To find which of 10 crystals of space group I4mm reaches a formation energy of -2.37 eV/atom within 0.10 eV/atom, calculations with vdW-DF in SIESTA are made candidate by candidate. For every candidate the mean atomic mass is already known, as listed below.

```
candidate	mean atomic mass (u)
VWO5	45.0
NbWO5	51.0
HfWO5	63.2
Ti2NiCu3W2	89.1
Ir5Sn7	149.3
Ti2Cu3IrW2	105.8
Ti2CoCu3W2	89.1
TiWO5	44.5
Ti2Cu3RuW2	94.4
Ti2GePbO6	47.2
```

Earlier results for crystals of space group I4mm show that those with a higher mean atomic mass mostly have a higher formation energy, which guides the choice among these candidates.

1. The first candidate is TiWO5, and its formation energy comes out as -2.58 eV/atom.
2. Next, because the value is too low, comes NbWO5, whose mean atomic mass of 51.0 u is higher. Its result is -2.40 eV/atom.

Since this is within the tolerance of the target value, this crystal is the one that was looked for, found after two runs.